Task: find the pressure at which NaYAsBr (R3m) has a mean nearest-neighbour distance of 2.734 Å, within 0.005 Å. The runs use LDA in the unnamed code. The choice of setting is limited to 0, 2, 4, 6 and 8 GPa.

At 0 GPa, the first run gives 2.841 Å. The result is too high. Recall that pressure usually brings the atoms closer together. We therefore try 4 GPa and get 2.775 Å.

A straight line through the last two runs reaches the target at about 6.5 GPa. The nearest available setting is 6 GPa. It gives 2.745 Å. Right direction, not far enough. We continue to 8 GPa and get 2.719 Å. Settings 6 GPa and 8 GPa are neighbours. The target 2.734 Å lies between their results. Neither result is close enough. 6 GPa comes closest, with 2.745 Å. On a straight line between the two, the target is reached at about 6.8 GPa.